Search among crystals that contain titanium for a specified value of the maximum zone-centre phonon frequency without LO shift

Among 13 crystals that contain titanium, the one with a maximum zone-centre phonon frequency without LO shift of 208.58 cm⁻¹, within 20.00 cm⁻¹, is sought. The maximum zone-centre phonon frequency without LO shift is calculated for one candidate at a time with MACE-MPA-0 in MACE.

For each candidate, the mean nearest-neighbour distance has been obtained in earlier calculations. These values are collected in the table below.

| candidate | structure | mean nearest-neighbour distance (Å) |
|---|---|---|
| SrTiAl2O6 | R32 | 1.9145 |
| Ba2Ti2SO5 | Pmm2 | 2.1080 |
| Ti3VSi4 | Pmmm | 2.5662 |
| TiFeSb | half-Heusler | 2.5700 |
| Ba2SrTi3O9 | Cmmm | 2.1591 |
| MgTiBi2O6 | R-3 | 2.0868 |
| TiFe2Co2Ni7 | P-4m2 | 2.4924 |
| TiPd3 | Cu3Au type | 2.7760 |
| TiNb4C2N3 | P-6m2 | 2.2257 |
| TiTaCu2Ag | I4mm | 2.7088 |
| Ti2AlCo | P4/mmm | 2.6777 |
| Ti2CoO4 | spinel | 2.0036 |
| HfTiSi4 | F222 | 2.6012 |

Among crystals that contain titanium, earlier results indicate that the maximum zone-centre phonon frequency without LO shift is mostly lower where the mean nearest-neighbour distance is larger. This trend was used in selecting candidates.

Starting with Ti2CoO4, a value of 489.04 cm⁻¹ is obtained. This result is too high, so a crystal with a larger mean nearest-neighbour distance is taken next: TiFe2Co2Ni7, with a mean nearest-neighbour distance of 2.4924 Å. It gives 264.87 cm⁻¹. The straight line through the latest two results reaches the target near a mean nearest-neighbour distance of 2.6151 Å. HfTiSi4, whose mean nearest-neighbour distance of 2.6012 Å is the closest of the remaining candidates, is calculated next and gives 334.23 cm⁻¹. Against the expected tendency, HfTiSi4 gives a value further from the target, so the mean nearest-neighbour distance cannot be the sole criterion. Further calculations are performed. Since the value is too high, the search moves to a larger mean nearest-neighbour distance. For TiPd3, with 2.7760 Å, 215.37 cm⁻¹ is obtained. This is within the tolerance of the target, 208.58 cm⁻¹, and this crystal is therefore identified as the one sought. The search ended after four runs.